### Adjustment of biaxial strain in the (001) plane to obtain a prescribed density for GaInTe2 (I222)

The biaxial strain in the (001) plane at which the density of GaInTe2 (I222) equals 5.94 g/cm³ within 0.01 g/cm³ is sought. Calculations are carried out with PBE in the unnamed plane-wave code. The available settings are limited to -4.5, -3, -1.5 and 0 %, and no runs are possible at other values.

The first run is made at 0 % and gives 5.84 g/cm³. So far the result is too low. It is known that stretching a crystal usually lowers its density. The search is therefore moved to -1.5 %, and 5.94 g/cm³ is obtained. The target is thereby met within the tolerance, so no further runs are made.